Among 9 crystals of space group Amm2, one with a minimum direct gap of 0.52 eV, within 0.04 eV, is sought. The minimum direct gap is obtained with TPSS in Quantum ESPRESSO, one candidate per run. Geometries come from a prior relaxation with PBEsol. The following table gives the known mean atomic mass of each candidate.

```
candidate	mean atomic mass (u)
Ba2ZrTiO6	51.0
CsBC7	25.3
SrTiO3	36.7
KLaTi2O6	37.0
Li4PC2N3	12.5
BaSrTi2O6	41.7
BaCaTi2O6	36.9
KLaHf2O6	63.1
Ba2HfTiO6	59.7
```

Earlier results for crystals of space group Amm2 show that those with a higher mean atomic mass mostly have a larger minimum direct gap. This guides the choice of the next candidate.

Ba2HfTiO6 is calculated first and gives 3.23 eV.

Since the value is above the target, a crystal with a lower mean atomic mass is chosen next. This is CsBC7 (25.3 u), which gives 0.49 eV.

This is within the tolerance. The search ends after two runs with this crystal.